The target is a volume per atom of 10.25 Å³ for SiC (P6_3mc), within 0.02 Å³. The setting to vary is biaxial strain in the (10-10) plane. Each run uses PET-MAD-S 1.6 in UPET. The settings at which a calculation may be performed are restricted to -1, -0.5, 0, +0.5 and +1 %.

Start at 0 %. The result is 10.35 Å³.

So far the result was too high. It is known that stretching a crystal usually gives it more volume. That pointed to -0.5 % as the next setting. The run gave 10.26 Å³.

The target is 10.25 Å³, and this is within the tolerance. We stop here.